The task is to determine the strain along [001] under uniaxial stress that brings the density of Al5Co2PtRu2 (P4mm) to 8.261 g/cm³ ± 0.007 g/cm³, by calculations with MACE-MPA-0 in MACE. Only the settings -2.4, -1.2, 0, +1.2 and +2.4 % can be computed.

The search begins at 0 %, which gives 8.294 g/cm³. The current result is too high, and stretching a crystal usually lowers its density. This points to +2.4 % as the next setting. The run there gives 8.223 g/cm³. A straight line through the last two runs reaches the target at about +1.1 %. The nearest available setting is +1.2 %, which gives 8.258 g/cm³. The target was 8.261 g/cm³. This result is within the tolerance, so no further run is needed.